The aim was to find the isotropic strain for which Cu2ZnSnS4 (I-4) has a pressure of -1.6 GPa, to a tolerance of 0.2 GPa. Calculations were carried out with PBEsol in the unnamed plane-wave code. Runs are available at +0.75, +1.5, +2.25 and +3 % and at no other settings.

An initial calculation at +2.25 % returned -4.5 GPa.

The next setting, +0.75 %, was selected on physical grounds: the value so far was too low, and compressing the lattice raises the pressure. This run gave -1.7 GPa. The result is within the tolerance, and no further runs were needed. In total the search took two runs.